Search over pressure for a given volume per atom in ZrGeO4 (Cmmm)

Calculations with PBEsol in CP2K 2026.2 serve to determine the pressure at which ZrGeO4 (Cmmm) reaches a volume per atom of 11.11 Å³, within 0.02 Å³. Calculations can be carried out only at the following settings: 0, 1.5, 3, 4.5 and 6 GPa.

Starting at 1.5 GPa, the result is 11.26 Å³. Physically, pressure lowers the volume per atom. The value so far being too high, the next run uses 3 GPa and produces 11.18 Å³. The last two runs, joined by a straight line, put the target near 4.3 GPa. 4.5 GPa is the closest available setting and gives 11.11 Å³. The search is complete, since this value is within the tolerance.